For KTaO3 (cubic perovskite), we search for the biaxial strain in the (110) plane that gives an in-plane stress of -3.88 GPa, within 0.70 GPa. Each run uses MACE-MPA-0 in MACE 0.3.16. We pick the answer from -2, -1, +1 and +2 %, because those are the only settings we can run.

The first run, at +1 %, gives 3.40 GPa. So far the result is too high. We know that more stretching needs more tensile stress, so the next run uses -2 % and gives -7.59 GPa. A straight line through the last two points meets the target at roughly -1.0 %. At -1 %, the nearest setting, we get -3.66 GPa. This meets the target of -3.88 GPa within the tolerance, which ends the search after three runs.